The aim is to find the biaxial strain in the (11-20) plane at which Al4C3 (R-3m) has a static permittivity of 22.2, within 0.2. The static permittivity is calculated with PBEsol in VASP 6.6.1. Calculations are available only at 0, +1.5, +3 and +4.5 %.

The search begins at 0 %, with a result of 17.2.

With the extreme setting already giving too low a value, only settings in one direction are left to test. Next is +1.5 %, with a result of 18.0.

The last step went in the right direction but not far enough, so the next run is at +3 %. It gives 19.5.

A straight line through the two latest runs meets the target at roughly +5.7 %. The next run is therefore at +4.5 %, the nearest available setting, giving 22.1.

This meets the target: +4.5 %, with 22.1.